The aim is to find, among 9 crystals of space group R-3c, a crystal with a density of states near the Fermi level of 0.95 states/eV per atom, to within 0.03 states/eV per atom. Each candidate is calculated in turn with PBEsol in Quantum ESPRESSO 7.5. Known mean nearest-neighbour distances from earlier calculations, one per candidate:

\begin{tabular}{lr}
\hline
candidate & mean nearest-neighbour distance (Å) \\
\hline
Ag2I3 & 2.9112 \\
Au2I3 & 2.8907 \\
NaS3N & 1.9119 \\
LaVO3 & 2.0573 \\
LaCuO3 & 2.0424 \\
Au2Br3 & 2.7324 \\
FeCO3 & 1.4568 \\
Fe2O3 & 1.8686 \\
Li2I3 & 2.8246 \\
\hline
\end{tabular}

Earlier results for crystals of space group R-3c show that those with a larger mean nearest-neighbour distance mostly have a higher density of states near the Fermi level. I use this to guide the choice. My first run is for NaS3N. The density of states near the Fermi level is 0.11 states/eV per atom. That is too low, so I turn to a crystal with a larger mean nearest-neighbour distance: Ag2I3, at 2.9112 Å. It gives 1.01 states/eV per atom. Drawing a straight line through the last two points, I expect the target at a mean nearest-neighbour distance of roughly 2.8446 Å. I pick Li2I3 (2.8246 Å) and get 0.97 states/eV per atom. This is the crystal I was looking for, so the search ends here.